## Target volume per atom of SiGeO4 (I-4): determination of the required biaxial strain in the (001) plane

At which biaxial strain in the (001) plane does the volume per atom of SiGeO4 (I-4) come to 15.66 Å³, within 0.02 Å³? This is answered by PET-MAD-S 1.6 calculations carried out in UPET 0.3.1. Calculations can be carried out only at 0, +0.75, +1.5 and +2.25 %.

At 0 %, a value of 15.33 Å³ is obtained. It is known that stretching a crystal usually gives it more volume. With the current value too low, +0.75 % was therefore chosen next, and 15.49 Å³ was obtained.

Linear estimation from the last two runs gives about +1.55 %. The run is made at +1.5 %, the closest available, with the result 15.65 Å³. The target of 15.66 Å³ is thus met within the tolerance, and the search is concluded after three runs.